The task: find the strain along [0001] under uniaxial stress that gives Mo2TeSe3 (P3m1) a volume per atom of 20.649 Å³, within 0.030 Å³. We calculate with PBE+D3(BJ) in VASP 6.6.1. We restrict the search to the settings we can compute, which are -1.5, -0.75, 0, +0.75 and +1.5 %.

The first run, at 0 %, gives 20.764 Å³.

Here stretching a crystal usually gives it more volume. Our result is too high, so −0.75 % is the sensible next step. It yields 20.638 Å³.

That is close enough to 20.649 Å³, and we stop here after two runs.